The task is to find a crystal with an effective electron mass of 0.22 mₑ, within 0.01 mₑ, among 10 crystals that contain scandium. Calculations run one by one with PBE in VASP 6.6.1.

Table of band gaps, one per candidate, from earlier calculations:

```
candidate     structure  band gap (eV)
ScIn3O6              Cm           1.57
YSc2AlN4           P2/m           0.31
Y2ScInN4           Cmme           0.82
YSc6InN8           C2/m           0.43
CsScTeSe           Fmmm           1.73
YScAl8In2N12         Cm           2.46
LuScIn2O6         P-3m1           1.93
YSc2AlIn2N6          C2           1.62
ScAl3Ga4S12          R3           1.27
Y6ScInN8           R-3m           0.44
```

Among crystals that contain scandium, a larger band gap mostly goes with a larger effective electron mass. This is known from earlier results. The search uses it to pick candidates. The first candidate is YSc6InN8. Its effective electron mass comes out as 0.28 mₑ. The value is too high, so the search moves to a smaller band gap. YSc2AlN4 has 0.31 eV, and its result is 0.22 mₑ. This crystal fits. The search is complete after two runs.